Using PET-OMAD-S in UPET, we will calculate the bulk modulus of 11 crystals that contain tin one by one until we find one at 41 GPa, allowing a deviation of 2 GPa.

Here is the volume per atom of every candidate, taken from earlier calculations:

| candidate | structure | volume per atom (Å³) |
|---|---|---|
| Si4SnC | P1 | 17.958 |
| Ge2SnC | P-6m2 | 19.178 |
| CdSn5S6 | C2/m | 23.016 |
| SiSn2Pb | R3m | 32.179 |
| CuAu3Sn2Sb2 | P2/m | 21.783 |
| SiSn2 | I4_1/amd | 22.904 |
| Si4SnC5 | I-4m2 | 11.329 |
| Mg2SiSnAs4 | I-4 | 25.422 |
| Li2CdGe2Sn | R3m | 20.838 |
| Cu2AgSn | Pm | 15.340 |
| HgSnTeSe | P4/mmm | 26.707 |

Earlier results for crystals that contain tin show that those with a larger volume per atom mostly have a lower bulk modulus. We can use this to guide the choice.

To start, we calculate SiSn2 and obtain 65 GPa.

That is too high, so next is a crystal with a larger volume per atom: Mg2SiSnAs4, at 25.422 Å³. It gives 54 GPa.

From the last two results, a linear estimate points to a volume per atom of roughly 28.398 Å³. We try HgSnTeSe, whose volume per atom of 26.707 Å³ is nearest, and obtain 53 GPa.

The value lies above the target. A crystal with a larger volume per atom is therefore next: SiSn2Pb, whose volume per atom is 32.179 Å³. It gives 42 GPa.

This crystal matches the target, which ends the search after four runs.